## Biaxial strain in the (0001) plane needed for the target maximum zone-centre phonon frequency without LO shift of ZnS (P6_3mc)

We look for the biaxial strain in the (0001) plane at which ZnS (P6_3mc) has a maximum zone-centre phonon frequency without LO shift of 341 cm⁻¹, within 1 cm⁻¹. All runs use PBEsol in VASP. Only the settings -0.75, 0, +0.75 and +1.5 % are available for runs.

Run 1 at 0 % gives 338 cm⁻¹. The value is too low, but a single run cannot tell which way to move. At +1.5 % we get 332 cm⁻¹. By a straight line through the last two points, the target lies near -0.75 %. At -0.75 %, the closest available, the result is 341 cm⁻¹. This is within tolerance of the target, so the search ends.